We look for the biaxial strain in the (001) plane at which CuAg2Sn (Pmn2_1) has a density of 9.65 g/cm³, within 0.01 g/cm³, and run r2SCAN calculations in the unnamed code to find it. The data set contains runs at -1.5, -1, -0.5 and 0 % only.

A first run at -0.5 % returns 9.59 g/cm³. The value so far is too low. Since stretching a crystal usually lowers its density, the search moves to -1 %, which gives 9.62 g/cm³. Drawing a straight line through the last two results, we expect the target at about -1.50 %. The run at -1.5 %, the nearest option, yields 9.65 g/cm³. With this result inside the tolerance, the search is complete.